We search 13 crystals of space group P3m1 for a band gap of 1.80 eV, within 0.10 eV, running MS2 in GPAW 26.7.0 on a single candidate at each step. Earlier calculations give the formation energy of each candidate, as listed below.

| candidate | formation energy (eV/atom) |
|---|---|
| Si5Pb | 0.275 |
| MgCd2SeS2 | −0.901 |
| ScAlN2 | −1.496 |
| GaBN2 | −0.383 |
| GaInSb2 | −0.082 |
| ScInN2 | −0.837 |
| Cd2TeSe | −0.472 |
| AlGaSbP | −0.255 |
| GaAlSb2 | −0.178 |
| CuPt | −0.097 |
| Ga3As2P | −0.357 |
| YScN2 | −1.744 |
| AlGeP | −0.452 |

For crystals of space group P3m1, earlier results indicate that the formation energy and the band gap mostly move in opposite directions. The search therefore picks candidates by their formation energy. The first candidate is GaInSb2, with a band gap of 0.00 eV. To bring the result up toward the target, we choose a lower formation energy: MgCd2SeS2 with −0.901 eV/atom, giving 1.86 eV. The search therefore ends with this crystal as the one sought.